# Finding the pressure that gives H4C5 (P2_1/c) a chosen volume per atom

We look for the pressure that brings the volume per atom of H4C5 (P2_1/c) to 8.78 Å³, allowing a tolerance of 0.04 Å³. The calculations use r2SCAN+D3(BJ) in the unnamed code. Since calculations could be done at 0, 0.5, 1 and 1.5 GPa only, the question must be answered among these values.

Starting at 0 GPa, we find 9.16 Å³. The value so far is too high. Since pressure lowers the volume per atom, the next setting to try is 0.5 GPa, which gives 8.81 Å³. Since this is within the tolerance of the target value, the search is complete after two runs.